Among 16 crystals of space group R3m, which reaches an elastic constant C11 of 285.09 GPa to within 10.00 GPa? SevenNet calculations with SevenNet-l3i5, one candidate at a time, will tell.

Earlier calculations give the following volumes per atom for the candidates.

```
candidate	volume per atom (Å³)
Zr4SeS7	24.37
Ta2Co9Mo	11.88
InTlP2	27.16
AlGa2In2P5	22.94
Al2GaInSb4	31.65
ZrTi2Cr2N5	9.77
Cu2AgPt	14.53
Al3InP2N2	16.24
Lu2YAlN4	12.53
Ge4Sn5C	26.65
MgRhP2	20.67
Al8SbAs3P4	22.82
Si3GeSn2C4	14.65
AlCdSbSe	30.05
ZnHgSeS	25.31
MgCd3Se3S	28.26
```

Among crystals of space group R3m, a larger volume per atom has mostly gone with a lower elastic constant C11 in earlier results, and the search uses this. Lu2YAlN4 comes first and gives 298.40 GPa. The result is above the target. We move to a larger volume per atom and take Cu2AgPt (14.53 Å³), which gives 292.00 GPa. The crystal fits the target 285.09 GPa. The search is finished.